# Mg5ZnO6 (C2/m): finding the biaxial strain in the (001) plane that gives a chosen minimum direct gap

Which biaxial strain in the (001) plane gives Mg5ZnO6 (C2/m) a minimum direct gap of 3.46 eV, within 0.03 eV? To find out, we ran PBEsol calculations in GPAW 26.7.0 at several settings. We were able to run the calculations at -2.4, -1.2, 0, +1.2 and +2.4 %, and at no other settings.

The initial setting is -2.4 %, and it gives 3.87 eV. The starting setting was at one end of the range, and the value it produced is too high. This leaves only settings on one side to try. We therefore continue with 0 %, which yields 3.64 eV. Based on a linear estimate through the last two runs, the target should lie at about +1.9 %. At +2.4 %, the nearest available setting, the result is 3.30 eV. A straight line through the last two runs reaches the target at about +1.3 %. The nearest available setting is +1.2 %, which gives 3.47 eV. The search is therefore complete after four runs.

The complete set of runs, in order of execution, is given in the table that follows.

```
strain (%)  minimum direct gap (eV)
-2.4                           3.87
0                              3.64
2.4                            3.30
1.2                            3.47
```